A search is made among 10 films with (110) faces for a density of states near the Fermi level of 0.23 states/eV per atom, within 0.03 states/eV per atom. One candidate at a time is calculated, with r2SCAN in the unnamed plane-wave code.

Known mean nearest-neighbour distance of the candidates, from previous calculations:

```json
[
  {"candidate": "CoSi2(110)", "crystal structure": "fluorite", "film": "3.8 Å", "mean nearest-neighbour distance (Å)": 2.26},
  {"candidate": "HfC(110)", "crystal structure": "rock salt", "film": "6.6 Å", "mean nearest-neighbour distance (Å)": 2.15},
  {"candidate": "ScHfCu2(110)", "crystal structure": "P4/mmm", "film": "4.5 Å", "mean nearest-neighbour distance (Å)": 2.57},
  {"candidate": "InAs(110)", "crystal structure": "rock salt", "film": "8.0 Å", "mean nearest-neighbour distance (Å)": 2.71},
  {"candidate": "FeNi(110)", "crystal structure": "P4/mmm", "film": "7.0 Å", "mean nearest-neighbour distance (Å)": 2.47},
  {"candidate": "ZrSi2(110)", "crystal structure": "Fddd", "film": "6.6 Å", "mean nearest-neighbour distance (Å)": 2.49},
  {"candidate": "HfTaNbC3(110)", "crystal structure": "I4mm", "film": "9.0 Å", "mean nearest-neighbour distance (Å)": 2.16},
  {"candidate": "Y4HfN5(110)", "crystal structure": "I4/m", "film": "16.0 Å", "mean nearest-neighbour distance (Å)": 2.29},
  {"candidate": "TaC(110)", "crystal structure": "rock salt", "film": "14.1 Å", "mean nearest-neighbour distance (Å)": 2.18},
  {"candidate": "RuSi(110)", "crystal structure": "CsCl type", "film": "6.1 Å", "mean nearest-neighbour distance (Å)": 2.49}
]
```

Among films with (110) faces, a larger mean nearest-neighbour distance has mostly gone with a higher density of states near the Fermi level in earlier results. The choice is guided by this.

The first candidate is RuSi(110), with a density of states near the Fermi level of 0.46 states/eV per atom. The value lies above the target. A smaller mean nearest-neighbour distance is therefore sought, and Y4HfN5(110), at 2.29 Å, gives 0.23 states/eV per atom. The target of 0.23 states/eV per atom is met by this crystal. The search is complete after two runs.